### Which of the crystals that contain gallium has the formation energy we need

The question was which of 14 crystals that contain gallium has a formation energy of -0.81 eV/atom, to within 0.03 eV/atom. I calculated the formation energy for one candidate at a time with LDA in CP2K. The candidates' volumes per atom, from calculations done earlier, are set out in this table:

```
candidate       structure  volume per atom (Å³)
Ga4Ag               P-6m2                  17.0
Zr5GaSn3         P6_3/mcm                  20.3
Ga3B2P5               R3m                  16.3
Ga2GeTe4              R3m                  25.8
Ga2AsP              I-42d                  20.9
Al2GaTe3             C2/m                  24.2
GaN           zinc blende                  11.2
AlGa2InSb3As           Cm                  27.8
Ga3Ni2              P-3m1                  13.1
ScAlGa2N4              Pm                  11.6
Ga3BSb3N               Cm                  21.0
AlGa2AsP4           P-4m2                  20.8
Ga2TeSe               R3m                  26.3
AlGa5Sb6             P31m                  27.9
```

Within crystals that contain gallium, earlier results point to a higher formation energy for those with a larger volume per atom in most cases, so I used that as a guide.

1. The search began with AlGa5Sb6, giving -0.15 eV/atom.
2. Since the result is above the target, I picked Ga4Ag, whose volume per atom is smaller, at 17.0 Å³. It came out at 0.05 eV/atom.
3. Ga4Ag went the wrong way, contrary to the rule of thumb, which shows that the volume per atom is not the whole story. With the result too high, I turned to GaN, which has a smaller volume per atom (11.2 Å³), and obtained -0.80 eV/atom.

So this is the crystal in question, and the search ended after three runs.